### Finding the biaxial strain in the (0001) plane that gives Si (P6_3/mmc) its wanted maximum zone-centre phonon frequency without LO shift

This search asks at which biaxial strain in the (0001) plane Si (P6_3/mmc) reaches a maximum zone-centre phonon frequency without LO shift of 528.00 cm⁻¹, within 1.00 cm⁻¹. VASP 6.6.1 with r2SCAN supplies the values. Only the settings -2.25, -1.5, -0.75 and 0 % are available for a run, and the search stays within them.

Starting at 0 %, we find 514.66 cm⁻¹.

The search starts at the end of the available range, but the value there is too low. As a result, every remaining candidate lies on one side, and -0.75 % comes next. It yields 520.91 cm⁻¹.

Drawing a straight line through the last two results, we expect the target at about -1.60 %. The closest setting we can use is -1.5 %, which yields 528.06 cm⁻¹.

The result falls within the tolerance, which completes the search.

All runs from the steps above appear in the table below, in the sequence in which they take place.

\begin{tabular}{lr}
\hline
strain (\%) & max. phonon at Γ, no LO shift (cm⁻¹) \\
\hline
0 & 514.66 \\
-0.75 & 520.91 \\
-1.5 & 528.06 \\
\hline
\end{tabular}